For TaS2 (R3m) we are looking for the pressure that gives a Fermi velocity of 2.717 ×10⁵ m/s, with a tolerance of 0.005 ×10⁵ m/s. The calculations use LDA in Elk 10.4.9. One thing to keep in mind is that the structures were relaxed with r2SCAN+D3(BJ) before these calculations were done. Keep in mind that runs are possible only at 0, 0.5, 1 and 2 GPa, and at no other setting.

First we try 0 GPa. The result is 2.610 ×10⁵ m/s. Starting at the edge of the available settings gave a value below what we want. Nothing lies past that edge, so the search can only continue inward, with 1 GPa. That run gives 2.659 ×10⁵ m/s. If we draw a straight line through the last two points, it hits the target near 2.18 GPa. So we run at 2 GPa, the closest available setting, and get 2.717 ×10⁵ m/s. Close enough, so no further runs are needed.